The task is to find the biaxial strain in the (110) plane at which Si2Sn (I-4m2) has an in-plane stress of -1.08 GPa, within 0.20 GPa. Calculations with r2SCAN, run in VASP, provide the answer. The available runs cover -1.6, -0.8, +0.8 and +1.6 % and nothing in between.

At +1.6 %, the first calculation yields 2.00 GPa.

It is known that more stretching needs more tensile stress. With the current value too high, the search moves to +0.8 % and obtains 1.02 GPa.

Drawing a straight line through the last two points puts the target near -0.91 %. The closest setting we can use is -0.8 %, and it yields -1.08 GPa.

This result falls inside the tolerance, and the search stops here.